Here we search 12 crystals that contain bismuth for an effective electron mass of 0.55 mₑ, allowing 0.03 mₑ. The calculations use r2SCAN in VASP and treat one candidate at a time. For reference, we list the minimum direct gap of each candidate. These values come from earlier calculations.

| candidate | structure | minimum direct gap (eV) |
|---|---|---|
| Ge2Bi2O7 | Fd-3m | 3.504 |
| LiTiSnBiO6 | R3 | 2.636 |
| TlBiSe2 | R-3m | 0.465 |
| ZrCoBi | half-Heusler | 1.870 |
| LaCu2BiSe2O2 | P4mm | 0.476 |
| LaAl2BiO6 | I-42m | 3.119 |
| NbFeBi | half-Heusler | 1.518 |
| LiBiO3 | R3c | 1.155 |
| LaAg2BiSe2O2 | P4mm | 0.842 |
| YScBi2O6 | P3m1 | 2.512 |
| Ba4BiPSe | I4mm | 0.705 |
| In2BiSe4 | P4/nnc | 2.047 |

The choice is guided by what earlier results show for crystals that contain bismuth. Within this group, a larger minimum direct gap mostly comes with a larger effective electron mass.

The first candidate is LiBiO3, and its effective electron mass comes out as 0.49 mₑ.

This is too low, so we turn to a crystal with a larger minimum direct gap: NbFeBi, whose minimum direct gap is 1.518 eV. It gives 0.36 mₑ.

The calculation for NbFeBi moved away from the target. This shows that the minimum direct gap is not the only thing that counts, and we continue. Since the value is too low, the next candidate should have a larger minimum direct gap. We take In2BiSe4, with 2.047 eV, which gives 0.32 mₑ.

With In2BiSe4, the value moved away from the target rather than towards it. The minimum direct gap alone does not settle the question, so the search continues. Since the value is too low, the next candidate should have a larger minimum direct gap. We take LiTiSnBiO6, with 2.636 eV, which gives 0.90 mₑ.

The last two results give a linear estimate. The target should lie at a minimum direct gap of about 2.281 eV. Among those left, YScBi2O6 is closest at 2.512 eV. It yields 0.53 mₑ.

That matches the target of 0.55 mₑ, so this is the crystal we wanted, and the search is complete after five runs.